At which strain along [11-20] under uniaxial stress does the transverse strain of Os (hcp) reach 0.25 %, within 0.05 %? Calculations with PBEsol in VASP answer this. Settings other than -2, -1, +1 and +2 % are not available.

Starting at +1 % gives -0.24 %. With the value too low and given that a crystal that is stretched in one direction usually shrinks across it, the next run uses -2 %. It gives 0.47 %. The last two runs, joined by a straight line, reach the target at about -1.1 %. The run at -1 %, the nearest setting, yields 0.24 %. The result is within the tolerance, so the search stops here, after three runs.